The question is which of these 14 crystals that contain lanthanum has an elastic constant C44 of 124.60 GPa, within 4.00 GPa. The elastic constant C44 is calculated with r2SCAN in the unnamed code, one candidate at a time. Earlier calculations give the formation energy for every candidate, listed below.

```json
[
  {"candidate": "La2MnNiO6", "structure": "R-3", "formation energy (eV/atom)": -2.843},
  {"candidate": "La2MnCdO6", "structure": "R-3", "formation energy (eV/atom)": -2.780},
  {"candidate": "La3InN", "structure": "Pm-3m", "formation energy (eV/atom)": -1.043},
  {"candidate": "LaIrGe", "structure": "I4_1md", "formation energy (eV/atom)": -0.937},
  {"candidate": "LaLuAl2O6", "structure": "P-3m1", "formation energy (eV/atom)": -3.395},
  {"candidate": "LaS", "structure": "rock salt", "formation energy (eV/atom)": -2.459},
  {"candidate": "Ca3La3CdPb", "structure": "R-3m", "formation energy (eV/atom)": -0.275},
  {"candidate": "LaSi2Ge2", "structure": "P-3m1", "formation energy (eV/atom)": -0.238},
  {"candidate": "LaSc2N3", "structure": "P-3m1", "formation energy (eV/atom)": -1.799},
  {"candidate": "ThLaAg4", "structure": "P6/mmm", "formation energy (eV/atom)": -0.208},
  {"candidate": "LaAg2", "structure": "P6/mmm", "formation energy (eV/atom)": -0.294},
  {"candidate": "LaSb", "structure": "rock salt", "formation energy (eV/atom)": -1.536},
  {"candidate": "AcLa7", "structure": "Fm-3m", "formation energy (eV/atom)": 0.006},
  {"candidate": "LaAl2", "structure": "cubic Laves", "formation energy (eV/atom)": -0.547}
]
```

Earlier results for crystals that contain lanthanum show that those with a higher formation energy mostly have a lower elastic constant C44. That guides the choice of the next candidate.

1. First up is LaAl2. Its elastic constant C44 comes out at 44.37 GPa.
2. Since the value falls short, a candidate with a lower formation energy comes next. That is La2MnNiO6 (-2.843 eV/atom), which gives 84.31 GPa.
3. The result is below the target, so I moved to a crystal with a lower formation energy, namely LaLuAl2O6 at -3.395 eV/atom. It gives 125.67 GPa.

With this result inside the tolerance, the search is complete after three runs.